**Adjustment of pressure to reach a target volume per atom in TiNbC2 (P4/mmm)**

To establish the pressure that gives TiNbC2 (P4/mmm) a volume per atom of 10.761 Å³, within 0.008 Å³, a series of PBE calculations is run in VASP 6.6.1. Calculations are available only at 0, 1.5, 3 and 4.5 GPa.

Starting at 3 GPa, the calculation gives 10.646 Å³. Because pressure lowers the volume per atom, a value that is too low points to 0 GPa as the next setting. This run gives 10.759 Å³. This lies within the tolerance, and no further runs are required.